The runs below seek the strain along [0001] under uniaxial stress at which MgScGaO4 (R3m) has a mean nearest-neighbour distance of 1.994 Å, within 0.001 Å. All of them were carried out with PBE in Quantum ESPRESSO 7.5. The settings available for runs are 0, +1.5, +3 and +4.5 %, and each run uses exactly one of them.

The search begins at 0 %, where the result is 1.990 Å. The result up to here was too low. Given that stretching a crystal usually moves its atoms apart, the appropriate next setting was +3 %, and it gave 1.998 Å.

From a straight line through the previous two points, the target should lie at about +1.5 %. The run at +1.5 %, the closest setting available, returns 1.994 Å. That result lies close enough to the target of 1.994 Å, and no further runs were needed.